Effective electron mass among crystals of three elements

Which of 11 crystals of three elements has an effective electron mass of 0.438 mₑ, within 0.020 mₑ? The effective electron mass is calculated with GLLB-SC in GPAW, one candidate at a time. The structures had been relaxed with PBEsol before these calculations. Earlier calculations already provide the band gap for each candidate. These values are:

```
candidate,band gap (eV)
SrSiN2 (Cmce),5.17
SnSiO4 (I-4),6.41
GaAl3N4 (C2/m),4.40
Si5GeN8 (Pm),6.32
GaIn3N4 (C2/m),0.82
ZnGeP2 (I-42d),1.93
Mg2PBr (P-6m2),2.89
GeSn3O8 (P2/m),2.90
SrTiO3 (cubic perovskite),3.95
AlGa2N3 (Cmc2_1),4.23
AlGaO3 (R-3),6.71
```

The search draws on a trend seen earlier for crystals of three elements: a larger band gap mostly comes with a larger effective electron mass. First, GeSn3O8 is calculated. Its effective electron mass is 0.246 mₑ. That is too low, so a crystal with a larger band gap comes next: SrSiN2, with a band gap of 5.17 eV. It gives 0.435 mₑ. With this result the crystal in question is found, after two runs.